Thickness of a film with (100) faces as a control on the electron affinity of Sc3InN4 (I4/mmm)

The task was to find the thickness of a film with (100) faces that brought the electron affinity of Sc3InN4 (I4/mmm) to 2.459 eV, within 0.020 eV. Calculations were done with AM05 in SIESTA 5.4.2. Before these calculations, the crystal structures were relaxed with r2SCAN. Only the settings 4.5, 6.8, 9 and 11.3 Å were accessible to the calculations.

At 4.5 Å, the first result was 2.231 eV.

With the first run at one end of the range and its value too low, the remaining settings all lay on one side. We ran 6.8 Å next and obtained 2.450 eV. It was within the tolerance, so the search stopped there.